At what biaxial strain in the (111) plane does the volume per atom of Cd4Te3Se (P-43m) come to 34.97 Å³, within a tolerance of 0.04 Å³? Calculations with SevenNet-l3i5 in SevenNet are used to find out. Calculations for this entry are available only at -1, -0.5, 0, +0.5 and +1 %.

The first run, at 0 %, gives 34.79 Å³. The value so far is too low, and since stretching a crystal usually gives it more volume, the next setting to try is +0.5 %, which gives 34.99 Å³. With this the result falls inside the tolerance, so no further runs are needed. An interpolation between the runs places the exact value of 34.97 Å³ at roughly +0.450 %.